### Search among crystals that contain arsenic for a given minimum optical phonon frequency

Question: which of 14 crystals that contain arsenic has a minimum optical phonon frequency of 76.82 cm⁻¹, within 2.00 cm⁻¹? The minimum optical phonon frequency is calculated with PBEsol in VASP, one candidate at a time.

Values of the bulk modulus from earlier calculations are given for each candidate in the table below.

| candidate | structure | bulk modulus (GPa) |
|---|---|---|
| Al3CuAs2S2 | P-4m2 | 80.0 |
| Ga4SbAsP2 | P-42m | 70.6 |
| AlIn5As3N3 | P3m1 | 81.6 |
| CdCoAs | P4/nmm | 108.3 |
| Ga4SbAs2P | I-42m | 67.6 |
| CsSr2AsCl2 | P-6m2 | 26.1 |
| AlIn3SbAs3 | P3m1 | 54.0 |
| Al2In4As3P3 | Pmm2 | 66.7 |
| Ga3AlAs4 | P-4m2 | 70.4 |
| Al3InAs4 | P-43m | 68.0 |
| In3AsP2 | P-4m2 | 63.0 |
| Al2GaBAs4 | Pmm2 | 81.9 |
| In4As3P | Amm2 | 58.1 |
| Al6Sb2AsP3 | P3m1 | 69.8 |

Trend for crystals that contain arsenic from earlier results: higher bulk modulus, mostly higher minimum optical phonon frequency. The search follows this trend.

The first candidate is Ga4SbAsP2. Its minimum optical phonon frequency comes out as 69.93 cm⁻¹. This is too low, so a crystal with a higher bulk modulus is next: Al3CuAs2S2, with a bulk modulus of 80.0 GPa. It gives 65.61 cm⁻¹. The result for Al3CuAs2S2 moved away from the target, against the rule of thumb. The bulk modulus is therefore not all that counts. The search continues. Since the result falls short of the target, the search turns to Al2GaBAs4, whose bulk modulus is higher, at 81.9 GPa. Its result is 68.85 cm⁻¹. The result is too low. CdCoAs, with a higher bulk modulus of 108.3 GPa, follows and gives 76.89 cm⁻¹. This meets the target within the tolerance, and the search among the crystals ends here.